### Target effective hole mass among crystals of two elements

It is to be determined which of 14 crystals of two elements reaches an effective hole mass of 1.190 mₑ, with a tolerance of 0.060 mₑ. The calculations are run one candidate at a time in GPAW, with GLLB-SC. The calculations were done on structures that had previously been relaxed with rev-vdW-DF2.

From earlier calculations, the following values of minimum direct gap are available for the candidates:

| candidate | minimum direct gap (eV) |
|---|---|
| PbI2 (R-3m) | 3.7 |
| WS2 (R3m) | 2.3 |
| BN (Fmm2) | 7.2 |
| MoO3 (Pnma) | 4.1 |
| MoSe2 (P6_3/mmc) | 1.8 |
| MoS2 (R3m) | 2.1 |
| BAs (P-6m2) | 1.2 |
| GeF2 (Pnma) | 6.8 |
| SnCl2 (Pnma) | 5.2 |
| SnO (Cmc2_1) | 2.9 |
| GeO (Cmc2_1) | 3.6 |
| Si3H (P-3m1) | 2.1 |
| SiC (P6_3/mmc) | 2.3 |
| MoSe2 (R3m) | 1.9 |

Earlier results for crystals of two elements show that those with a larger minimum direct gap mostly have a larger effective hole mass. This was used to guide the choice of candidates. A first calculation for MoS2 yields 0.781 mₑ. Since the value is too low, a larger minimum direct gap is looked for. SnO (2.9 eV) is chosen and gives 0.937 mₑ. Fitting a straight line to the last two results gives a minimum direct gap of about 4.2 eV. So MoO3 is next, at 4.1 eV. Its result is 1.787 mₑ. Following a straight line through the last two results, a minimum direct gap of about 3.3 eV should fit. GeO, with 3.6 eV, is the nearest remaining and gives 1.188 mₑ. The search is complete at this point. The crystal sought is this one, found after four runs.